## Finding the strain along [1-100] under uniaxial stress that gives CaMg2Bi2 (P-3m1) the wanted uniaxial stress

Calculations with UPET 0.3.1 at the PET-OMat-S level are employed to determine the strain along [1-100] under uniaxial stress at which the uniaxial stress of CaMg2Bi2 (P-3m1) equals 0.540 GPa within 0.050 GPa. Because runs can be performed only at -1, -0.5, +0.5 and +1 %, the discussion that follows is confined to these settings.

Starting at −0.5 %, one obtains −0.268 GPa. The result so far was too low, and since more stretching needs more tensile stress, the next run used +0.5 %, which gave 0.252 GPa.

Drawing a straight line through the last two points suggests roughly +1.05 %, so the run is made at the nearest setting, +1 %, which yields 0.507 GPa. Since this meets the target of 0.540 GPa within the tolerance, the search ended here, having required three runs in all.